Here the task is to find, among 11 crystals that contain tantalum, a crystal whose density of states near the Fermi level is 0.335 states/eV per atom, with a tolerance of 0.010 states/eV per atom. Each candidate is calculated separately with PBEsol, running Quantum ESPRESSO. For the structures I relied on a prior relaxation with r2SCAN, a separate method from the one behind these numbers.

I already know the mean atomic mass of all candidates. Here it is:

| candidate | structure | mean atomic mass (u) |
|---|---|---|
| TaWC2 | Pmm2 | 97.20 |
| TaNbS5 | Pm | 62.02 |
| TaNb3Mo2C3 | P3m1 | 76.40 |
| TaNb2N3 | P-3m1 | 68.13 |
| Ta3WN2 | Imm2 | 125.78 |
| ZrTaVSi6 | P2 | 54.63 |
| TaNbSe5 | Pm | 95.53 |
| Hf2Ta2NbC5 | Imm2 | 87.18 |
| Ti2Ta2NbC5 | Imm2 | 61.06 |
| TaInAg2O5 | P4mm | 65.72 |
| TiTaNbC3 | I4mm | 59.63 |

Among crystals that contain tantalum, a higher mean atomic mass has mostly gone with a higher density of states near the Fermi level in earlier results, so I let that steer the search.

I start with TaNb3Mo2C3, whose density of states near the Fermi level comes out at 0.405 states/eV per atom. Since the value lies above the target, I choose a crystal with a lower mean atomic mass. This is TaNb2N3 (68.13 u), which gives 0.450 states/eV per atom. The result for TaNb2N3 moved away from the target, against the rule of thumb, so the mean atomic mass is not all that matters. I carry on with the search. Since the value lies above the target, I choose a crystal with a lower mean atomic mass. This is ZrTaVSi6 (54.63 u), which gives 0.270 states/eV per atom. A straight line through the last two results puts the target at a mean atomic mass of about 59.51 u. Of the crystals left, TiTaNbC3 comes nearest, at 59.63 u, and it gives 0.334 states/eV per atom. With 0.334 states/eV per atom, TiTaNbC3 meets the target. I needed four runs to get there.